# Screening crystals that contain silicon for a specified mean nearest-neighbour distance

Among 8 crystals that contain silicon, we seek a mean nearest-neighbour distance of 2.14 Å, within 0.03 Å. Each trial is one r2SCAN calculation in VASP. The candidates, with their known mean atomic mass:

\begin{tabular}{lrr}
\hline
candidate & structure & mean atomic mass (u) \\
\hline
ZrSiO4 & P4/nbm & 31 \\
Si2N2O & Imm2 & 20 \\
ZrW3Si4 & Cmc2\_1 & 94 \\
Si2GeC & I-42d & 35 \\
Pt6SiGe2 & P-6 & 149 \\
SiGeSn2S8 & Pmmm & 50 \\
Si2GeSnC2 & P3m1 & 45 \\
In2Ag2Au3Si3 & Pm & 112 \\
\hline
\end{tabular}

Use the trend found earlier for crystals that contain silicon: a higher mean atomic mass mostly means a larger mean nearest-neighbour distance.

1. The first candidate is SiGeSn2S8, with a mean nearest-neighbour distance of 2.40 Å.
2. To bring the value down, we choose a lower mean atomic mass. Si2N2O has 20 u and gives 1.66 Å.
3. The last two results, on a straight line, meet the target at a mean atomic mass of about 39 u. Nearest among those left: Si2GeC, 35 u, giving 2.05 Å.
4. Too low, so the next pick has a higher mean atomic mass: Si2GeSnC2, 45 u, giving 2.06 Å.

The results so far and the rule guiding the search place the mean atomic mass of the wanted crystal between 45 u and 50 u. No untried candidate lies in this range, so the search ends without a match. The closest result was that of Si2GeSnC2, at 2.06 Å.